Which of 9 crystals of space group I-4 has a mean nearest-neighbour distance of 1.64 Å, within 0.03 Å? The mean nearest-neighbour distance is calculated with PET-OMat-S+D3(BJ) in UPET, one candidate at a time. The mean atomic mass of each candidate is already known and is listed below.

| candidate | mean atomic mass (u) |
|---|---|
| MgCdSn2P4 | 62 |
| Al2CdSe4 | 69 |
| HfSi5N8 | 31 |
| CuAg2AsSe4 | 84 |
| Si5CN8 | 19 |
| MgCdPb2P4 | 84 |
| Cu2HgSiTe4 | 108 |
| Zn5Te4Se | 92 |
| LiZnPS4 | 33 |

In earlier results for crystals of space group I-4, the mean atomic mass and the mean nearest-neighbour distance mostly rise together: a higher mean atomic mass comes with a larger mean nearest-neighbour distance. The search uses this. The first candidate is HfSi5N8. Its mean nearest-neighbour distance comes out as 1.76 Å. This is too high, so a crystal with a lower mean atomic mass is next: Si5CN8, with 19 u. It gives 1.64 Å. This crystal is the one sought, and the search ends.